Among 9 crystals of four elements, one with a band gap of 3.36 eV, within 0.08 eV, was to be found. Candidates were calculated one at a time with PBEsol in the unnamed plane-wave code. From earlier calculations, the following values of formation energy are available for the candidates:

\begin{tabular}{lrr}
\hline
candidate & structure & formation energy (eV/atom) \\
\hline
NbAlRhMo & P4mm & -0.35 \\
ScAlB2N4 & Pm & -1.09 \\
VW2SiGe5 & Cm & -0.16 \\
GaAgSiSe4 & I-4 & -0.42 \\
Al3CuPtRh & P4mm & -0.75 \\
AlInCdO4 & R3m & -1.93 \\
Sr2MnGeO6 & P-3m1 & -2.27 \\
Ba3ZrHf2O9 & P4/mmm & -3.41 \\
TaW2Mo2C5 & P-6m2 & -0.24 \\
\hline
\end{tabular}

The candidates were chosen with the help of earlier results for crystals of four elements, in which a higher formation energy mostly goes together with a smaller band gap. For Al3CuPtRh, the first candidate, the band gap came out as 0.00 eV. To bring the result up, Ba3ZrHf2O9 was taken next, as its formation energy of −3.41 eV/atom is lower. It gave 3.32 eV. The search ended with Ba3ZrHf2O9: its value of 3.32 eV meets the target, after two runs.